### Finding the share of Si replaced by Sb that gives Ti3TaSi8 (Amm2) a chosen distance to the site's neighbours

At what share of Si replaced by Sb is the distance to the site's neighbours of Ti3TaSi8 (Amm2) equal to 2.7712 Å, within 0.0080 Å? PBE calculations in VASP 6.6.1 give the answer. The available settings are 0, 4.17, 6.25 and 12.5 %, and no others can be run.

The first run, at 0 %, gives 2.5987 Å. Starting at the extreme setting left a value that is too low. Every remaining setting lies on one side. The next run uses 6.25 % and gives 2.7263 Å. The last step moved toward the target but fell short. A run further on, at 12.5 %, gives 2.7677 Å. This is within the tolerance of the target, so the search ends.